Which of 12 crystals that contain zinc has a formation energy of -1.4540 eV/atom, to within 0.0600 eV/atom? To answer this, the formation energy is calculated for individual candidates in turn, using PBE+D3(BJ) in CP2K 2026.2.

For each candidate, the mean nearest-neighbour distance is already known from previous calculations and is listed below.

```
candidate    structure  mean nearest-neighbour distance (Å)
MgZnSn2O6           R3                                 2.05
ZnS          NiAs type                                 2.53
MgZn2Cd2S5         R3m                                 2.41
ZnHgCl4          P-4m2                                 2.42
ZnSnN2             R3m                                 2.06
Zn3CdTeSe2S       Cmm2                                 2.45
ZnSnAs2           P3m1                                 2.52
BaZnAsI           Pmm2                                 2.87
ZnCdHgTe3         P3m1                                 2.75
ZnGeO3            C2/m                                 1.87
LaZn2Al2         P-3m1                                 2.64
ZnSnO3             R32                                 2.05
```

Previous results for crystals that contain zinc suggest that a larger mean nearest-neighbour distance is mostly accompanied by a higher formation energy. The next candidate is chosen on this basis.

For LaZn2Al2, the first candidate, the calculated formation energy is -0.0733 eV/atom. Since the result exceeds the target, the next candidate should have a smaller mean nearest-neighbour distance. This is ZnGeO3 (1.87 Å), which gives -1.5084 eV/atom. This is the crystal that was sought, and the search ends.